We search 11 crystals of space group R-3m that contain molybdenum for one with a basal-plane phonon-limited resistivity at 300 K of 30.50 μΩ cm, within 2.00 μΩ cm. Each candidate is calculated separately with PBEsol in the unnamed code. Here is the Drude plasma energy of each candidate, taken from earlier calculations.

```
candidate  Drude plasma energy (eV)
MoB2                            6.2
Ta2Mo3                          6.6
W3Mo2                           7.9
Ta3Mo2                          6.1
V3Mo2                           5.8
Zr3Mo2                          4.2
Ti3Mo2                          4.3
Nb2Mo3                          7.4
W4Mo                            7.8
RuMo                            8.7
Ti2Mo3                          4.4
```

Earlier results for crystals of space group R-3m that contain molybdenum show that a higher Drude plasma energy mostly goes with a lower basal-plane phonon-limited resistivity at 300 K. This guides the choice. For Ta3Mo2, the first candidate, the basal-plane phonon-limited resistivity at 300 K is 8.92 μΩ cm. Too low. Next is Ti2Mo3, whose Drude plasma energy is lower, at 4.4 eV. The result is 29.76 μΩ cm. This is the crystal we wanted. We stop here.